For GaAs (zinc blende), we ask which thickness of a film with (110) faces gives an electron affinity of 4.01 eV, with a tolerance of 0.02 eV, and answer it with HSE06@PBE runs in GPAW 26.7.0. Structural relaxation was done separately, with PBE. Runs can be performed at 4.1, 8.1, 12.2 and 16.3 Å, but not at any intermediate setting.

We start at 4.1 Å, which gives 3.51 eV. Our first choice was an extreme setting, and its result was too low. All remaining candidates therefore lie on one side, and 12.2 Å comes next, with a result of 3.86 eV. We moved in the right direction but fell short, and try 16.3 Å next. It gives 4.00 eV. This is within the tolerance, so the search ends here after three runs.